The question: which of 9 crystals of space group R3m has a maximum zone-centre phonon frequency without LO shift of 591.7 cm⁻¹, within 20.0 cm⁻¹? The maximum zone-centre phonon frequency without LO shift is calculated with PBE+D3 in CP2K, one candidate at a time. Previous calculations already give one property for each candidate. That property is the volume per atom. The table shows it.

```
candidate  volume per atom (Å³)
In2SeS                   28.331
Sb2Te2S                  29.682
ZnSnN2                   14.101
SiSnC2                   13.892
HgPbS2                   24.005
AuSbSeS                  28.364
CdHgTeSe                 32.188
SiGeSn2                  28.898
AlBSbAs                  20.977
```

We know something from earlier results. In crystals of space group R3m, the maximum zone-centre phonon frequency without LO shift is mostly lower when the volume per atom is larger. The search uses this.

1. Starting with SiSnC2, we obtain 869.8 cm⁻¹.
2. The result is too high. AlBSbAs has a larger volume per atom, namely 20.977 Å³. It comes out at 589.9 cm⁻¹.

The target was 591.7 cm⁻¹. This crystal meets it, so the search stops here.